Our aim is to tune the biaxial strain in the (0001) plane until the volume per atom of NdAl3NiPd (P6_3/mmc) equals 16.658 Å³ within 0.020 Å³, with every step computed using PBEsol in VASP. The settings available for the runs are limited to -1.5, -1, -0.5 and 0 %.

The first run, at -1.5 %, gives 16.536 Å³.

The result up to this point is too low. It is known that stretching a crystal usually gives it more volume, so the setting has to be shifted accordingly, and with -0.5 % the calculation gives 16.769 Å³.

The linear estimate based on the two most recent runs is about -0.98 %. Since -1 % is the nearest setting available, we calculate there and find 16.653 Å³.

That is within the tolerance around the target of 16.658 Å³, which brings the search to an end.